The question: which of 12 crystals that contain gallium has a minimum direct gap of 4.537 eV, within 0.200 eV? The minimum direct gap is calculated with r2SCAN+rVV10 in VASP 6.6.1, one candidate at a time. These calculations use structures that were relaxed with r2SCAN.

For each candidate, the mean atomic mass is already known:

```
candidate,structure,mean atomic mass (u)
Ga3In2N5,R3m,50.9
Al2Ga3N5,R3m,33.3
Sc5GaN6,C2/m,31.5
ScGaO3,R32,32.5
YGaIn2O6,P-6m2,48.4
ScGaN2,Pmmn,35.7
Ga2In2Te3Se,Fmm2,103.9
AlGaIn2O6,P-6m2,42.2
AlGaSbP,P3m1,62.4
Sc2AlGaO6,Cm,28.3
AlGaIn2Sb4,Cm,101.7
AlGaIn2O6,Cm,42.2
```

Earlier results on crystals that contain gallium help here. Where the mean atomic mass is higher, the minimum direct gap is mostly smaller. The next candidate is chosen on this basis. The first candidate is Ga2In2Te3Se. Its minimum direct gap comes out as 0.691 eV. The result is too low. ScGaN2 has a lower mean atomic mass, namely 35.7 u. It comes out at 1.924 eV. The last result is too low. So the next candidate has a lower mean atomic mass: Sc2AlGaO6, at 28.3 u. It gives 4.588 eV. That crystal meets the target of 4.537 eV. The search ends after three runs.